### Worked solution: matching the electronic permittivity of K4NaCl5 (I4/m) by choice of pressure

I search for the pressure at which the electronic permittivity of K4NaCl5 (I4/m) comes to 2.60, accepting a deviation of 0.01. Each run is a PBE calculation in VASP 6.6.1. I can only carry out calculations at 0, 2, 4 and 8 GPa and at no other setting.

My first calculation is at 4 GPa, and the result is 2.49. The result falls short of the target. I do not yet know the direction, so I try 0 GPa next, giving 2.32.

I draw a straight line through the last two results. It meets the target near 6.6 GPa, so I run at 8 GPa, the closest setting, and get 2.60. This satisfies the tolerance, so no further run is needed.

Here is the full list of runs, kept in the order I ran them.

\begin{tabular}{lr}
\hline
pressure (GPa) & electronic relative permittivity \\
\hline
4 & 2.49 \\
0 & 2.32 \\
8 & 2.60 \\
\hline
\end{tabular}